## Locating the strain along [010] under uniaxial stress at which HfSiGe2N4O2 (P1) reaches a target effective hole mass

Target: an effective hole mass of 3.09 mₑ for HfSiGe2N4O2 (P1), within 0.05 mₑ. Variable: strain along [010] under uniaxial stress. Method: PBEsol in GPAW. Before these calculations, all structures had been relaxed with PBE. Runs are available only at -1, 0, +1 and +2 %.

Run 1 at 0 % yields 3.56 mₑ. The result exceeds the target, but one point does not fix the direction. Second run at +1 %: 3.20 mₑ. Not far enough yet. Continuing in the same direction to +2 %: 2.93 mₑ. Result: no suitable setting. The target, 3.09 mₑ, is bracketed by +1 % and +2 %, which are adjacent among the available settings. Neither is within tolerance. The nearest value, 3.20 mₑ, comes from +1 %. Interpolating linearly gives about +1.4 %.